This brief records a search among 15 crystals of space group P3m1 that contain selenium for an elastic constant C12 of 18.32 GPa (tolerance 0.90 GPa). Each candidate is calculated in turn with UPET at the PET-OMat-S level. Values of the mean nearest-neighbour distance, known from earlier calculations, are listed for all candidates below.

```
candidate    mean nearest-neighbour distance (Å)
MgZn5Te3Se3                                 2.55
Mg2Cd4Se3S3                                 2.56
Mg2Zn2SeS3                                  2.41
Hg6TeSeS4                                   2.62
Be3HgSeS3                                   2.19
HgPbTeSe                                    2.85
Cd4TeSe2S                                   2.67
NaAsTeSe                                    2.68
Cd7HgSe8                                    2.69
MgHg5Te3Se3                                 2.75
RbNaNbSe2                                   2.87
ZnCd5Te4Se2                                 2.74
MgCd5Te3Se3                                 2.73
Mg2Hg4SeS5                                  2.54
KNaNbSe2                                    2.84
```

Among crystals of space group P3m1 that contain selenium, a larger mean nearest-neighbour distance has in earlier results mostly gone together with a lower elastic constant C12. The search makes use of this tendency. Mg2Hg4SeS5 is calculated first. Its elastic constant C12 is 40.85 GPa. Since the value exceeds the target, the next candidate has a larger mean nearest-neighbour distance. This is RbNaNbSe2 (2.87 Å), which yields 17.63 GPa. This crystal therefore meets the requirement, and the search concludes after two runs.